At which strain along [110] under uniaxial stress does the minimum direct gap of MgSiP2 (I-42d) hit 1.195 eV, within 0.009 eV? We find out by running PBEsol calculations in the unnamed code. The settings available for runs are -2, -1, 0, +1 and +2 %, and only those.

Our first run is at +1 %. It comes out at 1.099 eV. Too low so far. One run is not enough to know which way to go, so a second one at +2 % follows, giving 1.046 eV. The straight line through the two most recent runs hits the target around -0.8 %. At -1 %, the nearest available setting, we get 1.192 eV. That result is within the tolerance, which wraps up the search after three runs.